The question addressed here is at which strain along [0001] under uniaxial stress the uniaxial stress of Al3AsPN (P3m1) reaches 3.77 GPa, within 0.40 GPa, and it is answered by PBEsol calculations in Quantum ESPRESSO. Calculations are available only at -2.4, -1.2, +1.2 and +2.4 %, so the answer can be given only in terms of these settings.

The first run, at +1.2 %, gives 1.53 GPa. The present value is too low. Given that more stretching needs more tensile stress, the appropriate step is towards +2.4 %, and the run at that setting returned 3.73 GPa. With this value inside the tolerance, the search is complete, having taken two runs in total.